Suppose we need a crystal with a band gap of 3.68 eV, within 0.20 eV, from a set of 9 crystals that contain lutetium. Calculations with PBE in Quantum ESPRESSO are done for one candidate after another. These calculations start from structures previously relaxed with PBEsol. Below we list the mean atomic mass of all candidates, which is already known.

| candidate | structure | mean atomic mass (u) |
|---|---|---|
| LuTlS2 | R-3m | 110.9 |
| LuTiN2 | P4/mmm | 62.7 |
| LuGa2InO6 | R3 | 52.5 |
| LuAl3O6 | R3 | 35.2 |
| Lu3GaN4 | Pm-3m | 81.3 |
| LuBiSb | C2 | 168.6 |
| LuNbO4 | P-4m2 | 55.3 |
| La2LuYO6 | Pm | 63.8 |
| LuAlO3 | R3c | 50.0 |

For crystals that contain lutetium, a higher mean atomic mass mostly goes with a smaller band gap, as earlier results show. We use this to choose among the candidates.

For LuBiSb, the first candidate, the result is 0.00 eV. The value lies below the target, so the next candidate should have a lower mean atomic mass. We choose LuTlS2 (110.9 u) and obtain 1.20 eV. Being below the target, this points to a lower mean atomic mass, so we try La2LuYO6 at 63.8 u. It yields 3.65 eV. This is the crystal that was sought, so the search ends here.